Which of 9 crystals that contain molybdenum has a density of 11.28 g/cm³, within 0.20 g/cm³? The density is calculated for one candidate at a time with r2SCAN+SOC in the unnamed plane-wave code.

The following table gives the known mean atomic mass of each candidate.

| candidate | mean atomic mass (u) |
|---|---|
| NbMo (R-3m) | 94.4 |
| TaMoN2 (P-6) | 76.2 |
| VMoC2 (R3m) | 42.7 |
| W3Mo2C5 (P-6m2) | 80.3 |
| Nb2Mo2CN3 (P3m1) | 54.0 |
| AlWMo2 (P4_2/mmc) | 100.7 |
| TaMo3N4 (P-3m1) | 65.6 |
| MoSi2C3 (P3m1) | 31.4 |
| TaNbMo4 (Cmmm) | 109.6 |

Earlier results for crystals that contain molybdenum show that those with a higher mean atomic mass mostly have a higher density. This trend guides the choice of the next candidate.

A first calculation for TaMo3N4 gives a density of 10.71 g/cm³. The value lies below the target. A higher mean atomic mass is called for, and TaMoN2, at 76.2 u, gives 11.39 g/cm³. This value is close enough to the target of 11.28 g/cm³. The search among the crystals ends here.